**Tuning the band gap of Sn2SeS3 (P3m1) through the pressure**

The question addressed by these G0W0@PBE calculations in VASP 6.6.1 is at which pressure the band gap of Sn2SeS3 (P3m1) equals 1.15 eV, within a tolerance of 0.01 eV. The geometries of the crystals come from an earlier relaxation with PBE+D3(BJ). Only the settings 0, 0.5, 1 and 1.5 GPa were available for the runs.

At 0 GPa, the first calculation gives a value of 1.22 eV. The opening run sat at one end of the available settings, and the value it produced was too high. The remaining candidates all lie on one side, so 1 GPa comes next. Its result is 1.15 eV. That value is close enough to the target of 1.15 eV, and no further runs are needed.